# Searching among crystals of space group Fmm2 for a target Debye temperature

Which of 11 crystals of space group Fmm2 has a Debye temperature of 128.4 K, within 9.0 K? To find out, the Debye temperature was calculated for one candidate after another with PBEsol in VASP 6.6.1.

The following table shows the mean nearest-neighbour distance of each candidate, which was obtained in earlier calculations.

| candidate | mean nearest-neighbour distance (Å) |
|---|---|
| Si3Sn | 2.4147 |
| GaCd2AgSe2S2 | 2.4128 |
| Si2GeSn | 2.4446 |
| Mg6SbAs2P | 2.6337 |
| Si3Ge | 2.3611 |
| Si3Pb | 2.4257 |
| Mg2Hg2Se3S | 2.5246 |
| Na4Mg2SeS3 | 2.6382 |
| Mg2ZnHgTe2S2 | 2.4854 |
| Cs2TeBr3Cl3 | 2.8694 |
| CsRbPt3S4 | 2.6241 |

Earlier results for crystals of space group Fmm2 show that those with a larger mean nearest-neighbour distance mostly have a lower Debye temperature, and this was used to guide the choice of candidates.

The first candidate is Mg2Hg2Se3S, and its Debye temperature comes out as 182.8 K.

As this is too high, a crystal with a larger mean nearest-neighbour distance was needed, and Mg6SbAs2P, at 2.6337 Å, gives 331.3 K.

The result for Mg6SbAs2P moved away from the target, against the rule of thumb, so the mean nearest-neighbour distance is clearly not all that matters. The search continues below. Since the result is too high, I moved to Cs2TeBr3Cl3, whose mean nearest-neighbour distance is larger at 2.8694 Å, and this gives 127.3 K.

This lies close enough to the target of 128.4 K, so the search ended with this crystal after three runs.